This search looks for the thickness of a film with (001) faces at which Ru (fcc) reaches a density of states near the Fermi level of 1.678 states/eV per atom, within 0.020 states/eV per atom. I ran the calculations with PBEsol in Quantum ESPRESSO 7.5. The available settings are limited to 5.6, 9.4, 13.2 and 16.9 Å, and I have no runs at any other value.

At 9.4 Å, the first result was 1.471 states/eV per atom. The value is below the target. To find the direction, I tried 16.9 Å, which gave 1.276 states/eV per atom.

Since the value moved away from the target, I went to 5.6 Å on the opposite side and obtained 1.681 states/eV per atom. The result lies within the tolerance of the target, so no further runs are needed.